### Identification of a crystal with a target density of states near the Fermi level among crystals that contain tantalum

Among 12 crystals that contain tantalum, the one with a density of states near the Fermi level of 0.12 states/eV per atom, within 0.03 states/eV per atom, was sought. The density of states near the Fermi level was calculated for one candidate at a time at the rSCAN level with GPAW 26.7.0. Prior to these calculations, all structures were relaxed at the PBEsol level.

Values of the mean atomic mass, available for all candidates beforehand, are collected below.

```
candidate  structure  mean atomic mass (u)
TaVSi2Ge2         C2                  72.2
TaRe2         I4/mmm                 184.5
TaNbMo2      Heusler                 116.4
TaMo2CN2       P-6m2                  68.8
TaCo6W         P-6m2                  89.8
TaNb2CN2       P-6m2                  67.8
HfTaC2        P4/mmm                  95.9
Ta2C       CdI2 type                 124.6
ZrTa2         I4/mmm                 151.0
TaMo2         I4/mmm                 124.3
TaAlC2          P3m1                  58.0
Ta2NbSi6        C222                  69.3
```

Among crystals that contain tantalum, a higher mean atomic mass has been found in earlier results to go mostly with a higher density of states near the Fermi level, and the selection was guided accordingly.

The search was started with TaMo2, giving 0.41 states/eV per atom.

As the value was too high, TaCo6W was taken next because of its lower mean atomic mass of 89.8 u. A value of 0.87 states/eV per atom was obtained.

The value for TaCo6W runs against the assumed trend and lies further from the target, which shows that more than the mean atomic mass is involved. Further candidates were considered. A crystal with a lower mean atomic mass was required, since the result was too high. For TaAlC2, with 58.0 u, the calculation yielded 0.11 states/eV per atom.

Since this result lies within the tolerance, the search was concluded with this crystal.